Among 13 films with (111) faces, we seek a surface energy of 0.429 J/m², allowing a deviation of 0.090 J/m². Calculations with PBEsol in the unnamed code proceed one candidate at a time. The table below lists the mean nearest-neighbour distance for every candidate, taken from earlier calculations.

```
candidate      crystal structure    film  mean nearest-neighbour distance (Å)
NbCd3(111)            Cu3Au type  12.2 Å                               2.9371
Sc6In2O(111)               Fm-3m  20.5 Å                               2.4003
MnBe3(111)            Cu3Au type   9.3 Å                               2.1959
Rb2SbCl6(111)              Fm-3m   5.8 Å                               2.7039
Sn(111)                      fcc  11.2 Å                               3.2789
TaCo3(111)            Cu3Au type  10.4 Å                               2.4893
Ru(111)                      fcc   6.5 Å                               2.6029
CoSi2(111)              fluorite  12.3 Å                               2.2810
YSn3(111)             Cu3Au type  13.4 Å                               3.1378
Cu3Au(111)            Cu3Au type  10.7 Å                               2.5839
ThTl3(111)            Cu3Au type   5.5 Å                               3.0966
Ag(111)                      fcc  16.4 Å                               2.8617
NiSi2(111)              fluorite  18.7 Å                               2.3169
```

The choice of the next candidate follows a trend seen in earlier results for films with (111) faces: a larger mean nearest-neighbour distance mostly comes with a lower surface energy. For Cu3Au(111), our first candidate, the calculation yields 1.433 J/m². We are above the target and move to NbCd3(111), whose mean nearest-neighbour distance of 2.9371 Å is larger. This gives 1.564 J/m². Contrary to the rule of thumb, NbCd3(111) takes us further from the target. The mean nearest-neighbour distance alone does not decide the outcome, and the search goes on. Since the result exceeds the target, the next candidate has a larger mean nearest-neighbour distance. We take Sn(111) (3.2789 Å) and find 0.393 J/m². This crystal matches the target 0.429 J/m² and ends the search after three runs.